Target: a Young's modulus of 181 GPa, within 6 GPa, among 9 crystals that contain oxygen. Candidates were calculated one by one with SevenNet-0 in SevenNet 0.13.0.

For each candidate, the formation energy from earlier calculations is as follows:

| candidate | structure | formation energy (eV/atom) |
|---|---|---|
| ScGaCu2O4 | Imm2 | -1.8673 |
| LiTaO3 | R3c | -2.7481 |
| NaHO | Pbcm | -1.3501 |
| BaGe2O5 | P-1 | -2.0128 |
| Ca2LuRuO6 | C2/m | -2.5010 |
| CaNbO3 | cubic perovskite | -2.6751 |
| Na2CuSi2O6 | P2_1/c | -2.1563 |
| ZrNbSi2O8 | I-4m2 | -2.8288 |
| YAlO3 | R32 | -3.1251 |

For crystals that contain oxygen, earlier results show that a higher formation energy mostly goes with a lower Young's modulus. The choice of candidate follows this.

Starting with Na2CuSi2O6, we obtain 52 GPa. Below the target, hence a lower formation energy: ZrNbSi2O8, with -2.8288 eV/atom, gives 201 GPa. Linearly, the target should lie at a formation energy of about -2.7385 eV/atom. The nearest remaining crystal is LiTaO3 (-2.7481 eV/atom), which gives 178 GPa. This is the crystal sought, so the search ends here.